**Matching a wanted minimum direct gap within crystals of three elements**

Among 14 crystals of three elements, we search for one whose minimum direct gap is 2.250 eV within 0.100 eV. The candidates are calculated one by one with PBE, using CP2K 2026.2.

We start from results that are already available. Earlier calculations give the following values of mean nearest-neighbour distance for the candidates.

| candidate | structure | mean nearest-neighbour distance (Å) |
|---|---|---|
| HfPtSi | half-Heusler | 2.64 |
| Pb6Te5Se | P2/m | 3.22 |
| Ge3Sn2Te5 | C2/m | 3.04 |
| HfSO | half-Heusler | 2.47 |
| SrMgS2 | R-3m | 2.77 |
| Al4GaP5 | R3m | 2.39 |
| Sc3InN4 | R-3m | 2.27 |
| LaSc2F9 | Cmmm | 2.07 |
| Al4P3N | P-43m | 2.14 |
| SnPb6S7 | R-3 | 2.98 |
| AlGa2As3 | Cm | 2.49 |
| TaInO4 | P-4m2 | 2.03 |
| NaSbS2 | R-3m | 2.83 |
| CdHF | half-Heusler | 2.33 |

In crystals of three elements, as earlier results show, the minimum direct gap mostly decreases as the mean nearest-neighbour distance becomes larger. This served as our guide in the search.

1. The first candidate is LaSc2F9, and its minimum direct gap comes out as 5.858 eV.
2. Since the value is too high, the next choice is Ge3Sn2Te5, with a larger mean nearest-neighbour distance of 3.04 Å. Its result is 0.217 eV.
3. The next candidate is chosen with a straight line through the last two results, which meets the target at a mean nearest-neighbour distance of about 2.69 Å. This is closest to HfPtSi (2.64 Å), which gives 2.240 eV.

This is within the tolerance of the target value, so this crystal is the one we wanted and no further candidates need to be checked.